# The minimum direct gap across crystals of space group P4/nmm: a search for a set value

The aim is to identify, among 11 crystals of space group P4/nmm, a crystal whose minimum direct gap is 4.253 eV within 0.100 eV. Candidates are calculated sequentially with PBE+D3(BJ), using Quantum ESPRESSO.

For each candidate, the volume per atom from earlier calculations is given in the following table.

```
candidate,volume per atom (Å³)
CaGeF4,13.836
CuI,24.880
CaCdF4,14.630
CuBr,20.654
SrHCl,19.042
BaBiS2F,24.506
Bi2S2O,21.566
BaSnF4,17.594
SrBiS2F,22.528
CaBiS2F,21.124
BiIO,24.415
```

Earlier results show that for crystals of space group P4/nmm the minimum direct gap is mostly smaller when the volume per atom is larger. The choice of candidates follows this trend. Starting with Bi2S2O, the calculated minimum direct gap is 0.893 eV. Since the value falls short of the target, the search moves to a smaller volume per atom and takes CaGeF4 (13.836 Å³). Its result is 4.213 eV. With this result the target of 4.253 eV is met within the tolerance, and the search among the crystals ends here.